### Target mean nearest-neighbour distance in crystals of three elements

We look for a mean nearest-neighbour distance of 2.182 Å, within 0.040 Å, among 11 crystals of three elements. Each candidate gets its own MACE-MPA-0 calculation in MACE 0.3.16. Already known for all candidates is the mean atomic mass, listed here:

```
candidate,structure,mean atomic mass (u)
NbW2Mo3,C2/m,124.7
CoNiCu,Cm,60.4
LuTaO4,Cmmm,70.0
In3Sb2As,P-3m1,110.5
Hf3NbC4,R-3m,84.6
HfSnO4,P2/c,60.2
PrMg2Cd,Heusler,75.5
Nb2Co3Ir3,P-4m2,117.4
Ta5MoC6,Cmmm,89.4
RuMoN2,R-3m,56.3
HfGeO4,P-6m2,52.5
```

For crystals of three elements, mean atomic mass and mean nearest-neighbour distance mostly rise together in earlier results. A higher mean atomic mass thus points to a larger mean nearest-neighbour distance. This rule is limited to crystals of three elements.

For the first candidate, NbW2Mo3, the mean nearest-neighbour distance is 2.744 Å.

Since the result is too high, the next choice is Ta5MoC6, with a lower mean atomic mass of 89.4 u. The calculation gives 2.210 Å.

The result matches the target within the tolerance. The search ends with this crystal after two runs.